Search among 9 crystals of space group I4/mmm for a formation energy of -0.2655 eV/atom, tolerance 0.0400 eV/atom. Each candidate run separately with PBEsol in Quantum ESPRESSO. Mean atomic mass is already known for every candidate. Listed below.

```
candidate,mean atomic mass (u)
K2HgO2,62.16
Ti3Ga,53.33
Al2Ru,51.68
BaMn2Sb2,98.15
GaIn2Ag12Sn,107.03
SrCaBi,112.23
Zr4TiC2N3,47.88
TiW2,138.52
Ta3Cu4,113.86
```

Among crystals of space group I4/mmm, earlier results link a higher mean atomic mass to a higher formation energy in most cases. The choice follows this. Began with GaIn2Ag12Sn, which gives -0.0423 eV/atom. Too high. Next comes BaMn2Sb2, whose mean atomic mass is lower at 98.15 u. Its result is -0.2752 eV/atom. This is the crystal we were looking for. The search ends.